Target: a longitudinal speed of sound of 7.562 km/s (within 0.200 km/s) among 14 crystals of space group P1. Candidates are calculated one at a time with r2SCAN using the unnamed plane-wave code. The mean atomic mass is already known for each candidate:

\begin{tabular}{lr}
\hline
candidate & mean atomic mass (u) \\
\hline
MgGa2Te3Se & 89 \\
Sc7Ga5Ge6O30 & 33 \\
PdPt3Te7Se & 139 \\
InAgTeSe & 107 \\
ZnGa2CdCu2S6 & 53 \\
ScGa11Ge6O30 & 36 \\
In4Cu4TeSe3S4 & 75 \\
Ga2CuAgTeSe3 & 84 \\
InCuTeS & 85 \\
ScGaSiGeO7 & 30 \\
Ga2CuAgTe3Se & 97 \\
In2Cu2TeSeS2 & 78 \\
SiGeSnO6 & 35 \\
MgGa2TeSe3 & 75 \\
\hline
\end{tabular}

In earlier results for crystals of space group P1, those whose mean atomic mass is higher mostly have a lower longitudinal speed of sound. The selection follows this rule, restricted to crystals of space group P1. The search begins with Ga2CuAgTe3Se, whose longitudinal speed of sound comes out at 3.778 km/s. The next candidate, ScGaSiGeO7, has a lower mean atomic mass of 30 u and gives 7.441 km/s. The search stops here, since this crystal meets the target. Total: two runs.